I am searching for the pressure that brings the lattice parameter a of CoNi5Ir2Si8 (Pm) to 5.136 Å, within 0.002 Å. Each run is a PET-OMAD-S calculation in UPET. My runs have to be done at one of 0, 1.5, 3 and 6 GPa.

The first run, at 0 GPa, gives 5.158 Å. So far the result is too high. I know that pressure usually shortens the lattice parameters, so the next setting to try was 3 GPa. It gave 5.135 Å.

That matches 5.136 Å within tolerance. Done. I estimate by interpolation that exactly 5.136 Å lies at about 2.87 GPa.